Finding the share of P replaced by N that gives Al2AsP (P3m1) a wanted density

At which share of P replaced by N does Al2AsP (P3m1) have a density of 3.412 g/cm³, within 0.050 g/cm³? To find out, we run MACE-MPA-0 calculations in MACE 0.3.16 at several settings. Here the available settings are 0, 33.3, 66.7 and 100 %, and results exist for no others.

At 66.7 %, the first run gives a value of 3.508 g/cm³.

That lies above the target. To learn which way to move, we add a run at 33.3 %, which gives 3.254 g/cm³. Since no further setting lies between 33.3 % and 66.7 %, and neither of their results is within the tolerance of the target, no setting satisfies the condition. The closest is 66.7 %, which gives 3.508 g/cm³. Linear interpolation between the two results suggests that 3.412 g/cm³ would be met at about 54 %.